# Searching crystals of three elements for a given maximum zone-centre phonon frequency without LO shift

Exercise: which of 14 crystals of three elements has a maximum zone-centre phonon frequency without LO shift of 189.5 cm⁻¹, within 20.0 cm⁻¹? The maximum zone-centre phonon frequency without LO shift is calculated with PET-OMat-S in UPET, one candidate at a time. Start from mean nearest-neighbour distance, known for each candidate from earlier calculations.

```
candidate	structure	mean nearest-neighbour distance (Å)
Sr3Mg3N4	P2/m	2.2032
Mn6InSn	P-6m2	2.5621
Co2AgPd	P2/m	2.6938
NbCrO4	Cmmm	2.0087
CdCoO2	P4/mmm	2.2904
MgCr4Ga	P4/nmm	2.4875
Ta2InMo	Heusler	2.8711
VCo4Ru5	P4/mmm	2.5359
Mn3Ni2Pd	P2/m	2.5391
Pb5TeS4	I4/m	2.9684
Al2Cu3Ag3	Pmm2	2.6773
YMnS3	cubic perovskite	2.4860
TiNb2N3	C2/m	2.1418
BaV2C2	P4mm	2.1584
```

For crystals of three elements, earlier results show that those with a larger mean nearest-neighbour distance mostly have a lower maximum zone-centre phonon frequency without LO shift, so the choice follows mean nearest-neighbour distance.

Calculating Co2AgPd first yields a maximum zone-centre phonon frequency without LO shift of 256.2 cm⁻¹. The result is above the target, so we move to a larger mean nearest-neighbour distance and take Ta2InMo, at 2.8711 Å. Result: 191.5 cm⁻¹. This is the crystal sought, found after two runs.